Here, PBE calculations in CP2K locate the strain along [0001] under uniaxial stress that gives La2ScAlO6 (R-3) a band gap of 4.32 eV to within 0.03 eV. Before these calculations, a relaxation with PBEsol fixed the crystal structures. Runs are possible at -4.5, -3, -1.5 and 0 % only.

At 0 %, the first calculation gives 4.66 eV. The first result, from a setting at the end of the range, lies above the target. The remaining settings all lie on one side, and the search picks -1.5 % from them. This run returns 4.49 eV. A straight line through the two latest results meets the target near -3.0 %. The closest available setting is -3 %, which gives 4.31 eV. This lies within the tolerance, so the search stops here.